The task is to find which of 13 films that contain arsenic has an ionisation energy of 4.8 eV, within 0.1 eV. The ionisation energy is computed with LDA in GPAW 26.7.0, one candidate at a time. Keep in mind that the geometries come from an earlier relaxation with r2SCAN. The table below lists the band gap of each candidate, taken from earlier calculations.

| candidate | crystal structure | film | band gap (eV) |
|---|---|---|---|
| SrAl2GaAs(11-20) | P3m1 | 4.2 Å | 0.67 |
| Al3As2P(110) | – | 12 Å, P at the surface | 1.01 |
| BaCdAsF(100) | P4/nmm | 8.8 Å | 0.81 |
| MgBe2As2(11-20) | P-3m1 | 11.3 Å | 0.88 |
| AlIn2As3(100) | I-4m2 | 6.3 Å | 0.33 |
| Al2Ga2AsP3(010) | Cm | 9.8 Å | 0.91 |
| Ga5As4P(100) | Imm2 | 4.0 Å | 1.61 |
| Ga3AlAs4(11-20) | P3m1 | 10.0 Å | 1.30 |
| Ga2BSbAs2(11-20) | P3m1 | 9.7 Å | 0.58 |
| Ga3Sb2As(100) | I-4m2 | 8.5 Å | 0.40 |
| CuSiAsS(11-20) | R3m | 3.8 Å | 1.28 |
| AlAs(001) | Pa-3 | 13.9 Å | 1.04 |
| GaAlAs2(11-20) | P3m1 | 16.0 Å | 1.11 |

We rely on a trend seen earlier for films that contain arsenic: where the band gap is larger, the ionisation energy is mostly higher as well. This helps decide which candidate comes next.

The first candidate is Ga2BSbAs2(11-20), and its ionisation energy comes out at 5.0 eV. Too high. We move to a crystal with a smaller band gap, namely Ga3Sb2As(100) (0.40 eV), which gives 4.8 eV. This is close enough to the target, and the search among the candidates ends here after two runs.